# Screening crystals that contain gallium by maximum zone-centre phonon frequency without LO shift

There are 9 crystals that contain gallium to choose from, and the aim is a maximum zone-centre phonon frequency without LO shift of 239 cm⁻¹, within 5 cm⁻¹. Each candidate's maximum zone-centre phonon frequency without LO shift is computed separately at the MACE-MPA-0 level in MACE 0.3.16. For each candidate, the mean atomic mass is available beforehand, as shown below.

| candidate | mean atomic mass (u) |
|---|---|
| AlGaFe2 (P4/mmm) | 52.10 |
| LiGaAsCl (I2_12_12_1) | 46.76 |
| GaCd2Ni3 (P4/mmm) | 78.44 |
| NbGaO4 (P-4m2) | 37.77 |
| AlGa4As5 (Imm2) | 68.05 |
| ScGaAg2S4 (I-42m) | 57.33 |
| Ga2In3Sb4As (R3m) | 104.59 |
| Al7GaAg4 (R3m) | 57.51 |
| NaGdGa6 (P4/mmm) | 74.82 |

The choice is guided by earlier results for crystals that contain gallium, in which the maximum zone-centre phonon frequency without LO shift is mostly lower where the mean atomic mass is higher. We begin with AlGaFe2, which gives 294 cm⁻¹. The value lies above the target, and Al7GaAg4, whose mean atomic mass of 57.51 u is higher, is tried next. The result is 237 cm⁻¹. This is the crystal that was sought, and the search ends after two runs.